Which of 12 crystals that contain germanium has a minimum direct gap of 0.464 eV, within 0.100 eV? The minimum direct gap is calculated for one candidate at a time, with PBE in ABINIT. Relaxation of the structures was done earlier, with PBEsol. The table below gives the mean atomic mass of each candidate, which is already known.

| candidate | structure | mean atomic mass (u) |
|---|---|---|
| In2SiGeO7 | Cm | 40 |
| BaAg2GeS4 | I-42m | 69 |
| Zr2SiGeO8 | I-4 | 34 |
| Si3GeO8 | Immm | 24 |
| SiGe | wurtzite | 50 |
| MgGa2GeN4 | Pmm2 | 37 |
| SiGeO4 | C2/c | 27 |
| SiGe | Imm2 | 50 |
| GeSn3O8 | C2/m | 46 |
| GeC3 | Imm2 | 27 |
| HfGe5N8 | R-3m | 47 |
| Cs2GeSnI6 | P4/m | 122 |

Earlier results for crystals that contain germanium show a trend. Those with a higher mean atomic mass mostly have a smaller minimum direct gap. We use this to guide the choice.

1. For GeC3, the first candidate, the calculated minimum direct gap is 0.833 eV.
2. This is too high, so the next candidate has a higher mean atomic mass: MgGa2GeN4, with 37 u. It gives 1.085 eV.
3. Against the rule of thumb, MgGa2GeN4 gives a value further from the target. The mean atomic mass does not tell the whole story. We continue. Since the value is too high, we move to a higher mean atomic mass. The candidate is GeSn3O8 (46 u), which gives 0.964 eV.
4. The value exceeds the target. SiGe (wurtzite), whose mean atomic mass is higher at 50 u, is calculated next. It gives 0.467 eV.

This matches the target of 0.464 eV. The search stops with this crystal.